I looked for the biaxial strain in the (001) plane that gives Fe2CoPd (P4/mmm) a density of states near the Fermi level of 0.405 states/eV per atom, allowing 0.003 states/eV per atom either way. The calculations use r2SCAN in the unnamed plane-wave code. The crystal structures were relaxed beforehand with PBE, not with the method used here. The available runs cover -4.5, -3, -1.5 and 0 % and nothing in between.

The first run, at 0 %, gives 0.398 states/eV per atom. My first run used a setting at one end of the available range, and the value came out too low. That left only the settings on one side. I ran -3 % next, and it gave 0.454 states/eV per atom. The runs at -3 % and 0 % bracket the target. Next is -1.5 %, between the two: 0.405 states/eV per atom. That is within the tolerance, so I ended the search here after three runs.